Here we look for a crystal with a substitution energy of 2.733 eV, within 0.050 eV, among 9 carbon-doped crystals that contain arsenic. One candidate at a time is calculated with PBEsol using GPAW. Earlier calculations give the distance to the site's neighbours of each candidate, listed in the table below.

```
candidate  crystal structure                                                              defect  mean distance to neighbours (Å)
B12AsP                   R3m                                           C-doped, cell of 56 atoms                            1.770
GaB2As3                 P3m1                                           C-doped, cell of 24 atoms                            2.133
In3As2P                 P3m1                                           C-doped, cell of 24 atoms                            2.225
In3AsP2                P-3m1                                           C-doped, cell of 24 atoms                            2.459
In4As3P                  R3m                                           C-doped, cell of 32 atoms                            2.220
Al4As3P                 Pmm2  C-doped, −2.4% biaxial strain in the (001) plane, cell of 32 atoms                            1.989
Al2B3As5                 R3m                                           C-doped, cell of 30 atoms                            1.799
Al2Ga3As5                 Cm                                           C-doped, cell of 30 atoms                            2.018
Ga3AlAs4                P3m1                                           C-doped, cell of 32 atoms                            2.068
```

Among carbon-doped crystals that contain arsenic, those with a larger distance to the site's neighbours have mostly shown a higher substitution energy in earlier results. That rule guides the choice here.

Starting with C-doped In4As3P, the calculation yields 3.165 eV.

Because the result is too high, we choose C-doped Al2Ga3As5, whose distance to the site's neighbours of 2.018 Å is smaller. Its result is 2.259 eV.

From the last two results, a linear estimate points to a distance to the site's neighbours of roughly 2.124 Å. We try C-doped GaB2As3, whose distance to the site's neighbours of 2.133 Å is nearest, and obtain 2.706 eV.

Here we have found the crystal we wanted, after three runs.